Finding the biaxial strain in the (0001) plane that gives MoSe2 (P6_3/mmc) a chosen minimum direct gap

I tried to determine the biaxial strain in the (0001) plane at which MoSe2 (P6_3/mmc) reaches a minimum direct gap of 2.582 eV, allowing a deviation of 0.020 eV. All runs were done with B3PW91 in PySCF 2.15.1. The crystal structures used here had already been relaxed with PBE+D3(BJ). Only -1.5, -0.75, 0, +0.75 and +1.5 % could be used as settings in my runs.

I started at 0 % and got 2.465 eV. The value was below the target, but with only one run I did not know in which direction to change the setting. I therefore tried +0.75 % next and got 2.382 eV. The straight line through the two most recent points meets the target at about -1.06 %, so I chose -0.75 % as the nearest possible setting. This gave 2.550 eV. The last step went the right way but not far enough, so I went further on to -1.5 %. This gave 2.638 eV. I found no setting that works. The neighbouring settings -1.5 % and -0.75 % give results on either side of 2.582 eV, yet both are outside the tolerance. Of the two, -0.75 % comes closest with 2.550 eV, and a linear estimate puts the target at about -1.02 %.